We want the pressure at which PbSb2O6 (P-31m) has a lattice parameter c of 5.0785 Å, to within 0.0200 Å. The runs use vdW-DF-cx in SIESTA 5.4.2. The available settings are 0, 3, 6 and 12 GPa. There are no runs at any other setting.

The first calculation, at 0 GPa, yields 5.3627 Å.

We know that pressure usually shortens the lattice parameters. With the current value too high, that points to 6 GPa, and the run there gives 5.0902 Å.

Inside the tolerance. The search finishes after two runs.